**Screening crystals of four elements by formation energy**

The aim is to find, among 13 crystals of four elements, one with a formation energy of -3.169 eV/atom, give or take 0.090 eV/atom. Candidates are calculated one by one with PBEsol in Quantum ESPRESSO.

Each candidate's mean nearest-neighbour distance is available from earlier work, summarised here:

| candidate | structure | mean nearest-neighbour distance (Å) |
|---|---|---|
| LaRu3SiGe | P6_3/mmc | 2.58 |
| Au6AsPS6 | R3 | 2.28 |
| ScGaIn2O6 | R3 | 2.02 |
| MgTiIn2N4 | P-6m2 | 2.07 |
| Zr2HfGeO8 | I-4 | 1.94 |
| VWMoC | P3m1 | 2.32 |
| Ni2PtRu3Si3 | Amm2 | 2.31 |
| Ga2In2SbP3 | Amm2 | 2.46 |
| K3Bi2SbO9 | P4/mmm | 2.22 |
| LaYRu4Si4 | Cmmm | 2.53 |
| Al2GaIn2N5 | Imm2 | 1.95 |
| AgAu2PSe4 | I-42m | 2.40 |
| TiSnPb2O6 | R3m | 2.07 |

In earlier results for crystals of four elements, a higher formation energy mostly came with a larger mean nearest-neighbour distance, so the mean nearest-neighbour distance serves as a guide.

For the first candidate, MgTiIn2N4, the calculated formation energy is -0.500 eV/atom.

Above target. Next is Zr2HfGeO8, chosen for its smaller mean nearest-neighbour distance (1.94 Å), and it gives -3.127 eV/atom.

That matches -3.169 eV/atom closely enough, so this crystal is the one.